Calculations with revTPSS (VASP) were run on one candidate after the other to find which of 10 crystals that contain molybdenum has a Fermi velocity of 3.2 ×10⁵ m/s, with a tolerance of 0.2 ×10⁵ m/s. Prior to computing the properties, each structure was relaxed with PBE. Below, the candidates are listed together with their mean atomic mass, which is known beforehand.

| candidate | structure | mean atomic mass (u) |
|---|---|---|
| TiMo2 | Fmmm | 79.9 |
| WMoN2 | P-3m1 | 77.0 |
| TaMoCN | P3m1 | 75.7 |
| MoH | P4_2/mmc | 48.5 |
| TiAlMo | P3m1 | 56.9 |
| MoSiC2 | R3m | 37.0 |
| TaMo2 | Fmmm | 124.3 |
| ScTaMo2 | P2/m | 104.5 |
| NbMoN2 | P-3m1 | 54.2 |
| WMo2 | Fmmm | 125.2 |

In earlier results for crystals that contain molybdenum, a higher mean atomic mass usually came with a higher Fermi velocity. Candidates were selected with this in mind.

1. Calculation starts with WMoN2, which gives 7.2 ×10⁵ m/s.
2. The value lies above the target. The search therefore moves to MoSiC2, whose mean atomic mass of 37.0 u is lower, and obtains 3.1 ×10⁵ m/s.

The search thus ends with this crystal, which meets the target within the tolerance.